# On the choice of biaxial strain in the (001) plane that gives FeRu (P4/nmm) a desired volume per atom

The question here is at which biaxial strain in the (001) plane the volume per atom of FeRu (P4/nmm) reaches 12.63 Å³, within 0.02 Å³, and calculations with MACE-MPA-0 in MACE are used to answer it. Only the settings -1.5, 0, +1.5 and +3 % are open to calculation, which means that the value in question has to be located within this fixed set.

The search opens with a run at 0 %, which gives 12.76 Å³.

It is known that stretching a crystal usually gives it more volume. With the current value too high, this fixes the side on which the search must continue, and the run with -1.5 % returned 12.63 Å³. The value is within the tolerance, so the search stops at this point.